The question is which share of Sb replaced by Au brings the density of states near the Fermi level of Sb (R-3m) to 0.23 states/eV per atom, with a tolerance of 0.01 states/eV per atom. It is answered with r2SCAN calculations in the unnamed plane-wave code. Only the following settings can be computed: 0, 1.85, 3.12 and 6.25 %.

Starting at 3.12 %, the result is 0.27 states/eV per atom. The result lies above the target. With only one run the trend is unknown, so 1.85 % is tried next and gives 0.23 states/eV per atom. This meets the target within the tolerance. The search ends after two runs.